The pressure at which CsBr (CsCl type) attains a chosen volume per atom

For CsBr (CsCl type), we searched for the pressure that brings the volume per atom to 35.4 Å³, allowing a deviation of 1.0 Å³, using PBEsol as implemented in the unnamed plane-wave code. Runs are available at -2, -1, 0, 3, 7, 15, 30, 50, 75 and 100 GPa and at no other settings.

At 0 GPa, the starting point, the result is 38.2 Å³. The value so far is too high. Since pressure lowers the volume per atom, the next run moved to 50 GPa, which gave 20.3 Å³. A straight line through the last two runs reaches the target at about 7.8 GPa. The nearest available setting is 7 GPa, which gives 30.1 Å³. The runs at 0 GPa and 7 GPa bracket the target. At 3 GPa, in between them, we obtain 33.4 Å³. The search ends without a match. Settings 0 GPa and 3 GPa are neighbours, and their results bracket the target of 35.4 Å³ without either falling within the tolerance. The closest is 3 GPa, with 33.4 Å³. Interpolating linearly between them puts the target at roughly 1.8 GPa.